Finding the pressure that gives PbTe (CsCl type) a wanted Fermi velocity

Using PBEsol in FLEUR, the Fermi velocity of PbTe (CsCl type) is calculated at several values of the pressure until it comes to 7.02 ×10⁵ m/s, within 0.04 ×10⁵ m/s. These values rest on structures relaxed earlier with r2SCAN. The calculations are limited to 0, 1.5, 3 and 4.5 GPa, and no other settings are possible.

A first calculation at 0 GPa gives 6.12 ×10⁵ m/s. Next run: 1.5 GPa, which gives 6.46 ×10⁵ m/s. It was chosen because the first run used a setting at one end of the range and gave too low a value, so all remaining candidates lie on one side. Drawing a straight line through the last two points puts the target near 4.0 GPa. We run at 4.5 GPa, the closest setting, and get 7.01 ×10⁵ m/s. This is within the tolerance, so the search stops here.

The following table sets out each of these runs in the order in which it was made.

| pressure (GPa) | mean Fermi velocity (×10⁵ m/s) |
|---|---|
| 0 | 6.12 |
| 1.5 | 6.46 |
| 4.5 | 7.01 |